Finding the share of Cu replaced by Ag that gives Cu2O (Pn-3m) a chosen volume per atom

At which share of Cu replaced by Ag does the volume per atom of Cu2O (Pn-3m) come to 18.1 Å³, within 0.3 Å³? We answer this with r2SCAN calculations in the unnamed plane-wave code. The available settings are 0, 25, 50, 75 and 100 %. No others can be used.

A run at 50 % comes first. It returns 15.1 Å³. The result falls short of the target. We need a second point to see the trend. At 75 %, the value is 16.6 Å³. Draw a straight line through the last two points. It meets the target near 100 %. At 100 %, the closest setting, we get 17.9 Å³. This matches the target of 18.1 Å³ within the tolerance. The search ends after three runs.